Finding a crystal with a required density among crystals of space group R3m that contain chlorine

This section shows how to search a set of 13 crystals of space group R3m that contain chlorine for a density of 4.74 g/cm³, within 0.20 g/cm³. The density of each candidate is calculated in turn with PBEsol in GPAW. The following table lists the known mean atomic mass of each crystal.

```
candidate       mean atomic mass (u)
Au2AsCl                       126.08
KYBr2Cl2                       59.79
Au2SbCl                       137.79
NaYBr2Cl2                      57.10
Cs4NaLiGa2Cl12                 56.32
Cd2BiCl                       117.31
Mg2PCl                         28.76
Cd2AsCl                        83.80
RbYBr2Cl2                      67.51
LaAgNCl                        74.06
LiInAsCl                       58.03
CsYBr2Cl2                      75.42
LaLuPCl                        95.08
```

It helps to know a trend seen in earlier results for crystals of space group R3m that contain chlorine: a higher mean atomic mass usually comes with a higher density. We rely on this trend when picking candidates.

The first candidate is KYBr2Cl2, with a calculated density of 3.37 g/cm³.

We are below the target, so we look for a higher mean atomic mass. The choice falls on CsYBr2Cl2, with 75.42 u, which gives 3.79 g/cm³.

Assuming a straight line through the two most recent points, the target should correspond to a mean atomic mass of about 110.77 u. We therefore calculate Cd2BiCl, whose mean atomic mass of 117.31 u is closest, and obtain 5.78 g/cm³.

A straight line through the last two results places the target at a mean atomic mass of about 95.42 u. Of the remaining candidates, LaLuPCl comes nearest, with 95.08 u, and it gives 6.87 g/cm³.

The value for LaLuPCl lies further from the target than before, so the mean atomic mass cannot be the only consideration. We nevertheless continue with the search. Since the value is too high, the next candidate should have a lower mean atomic mass. We take Cd2AsCl (83.80 u) and find 4.87 g/cm³.

With this result we have found the crystal we were looking for, and no further candidates need to be examined.